Searching over the biaxial strain in the (001) plane for a target density in Si3Ge3SnC (Pm)

Using CP2K with PBEsol, we search for the biaxial strain in the (001) plane at which the density of Si3Ge3SnC (Pm) equals 4.370 g/cm³ within 0.010 g/cm³. The set of available settings is limited to 0, +1, +2 and +3 %.

A first run at 0 % yields 4.429 g/cm³.
At this stage the value is too high. We know that stretching a crystal usually lowers its density, so we move to +1 % and obtain 4.365 g/cm³.
The target of 4.370 g/cm³ is reached at +1 %, which gives 4.365 g/cm³. This took two runs.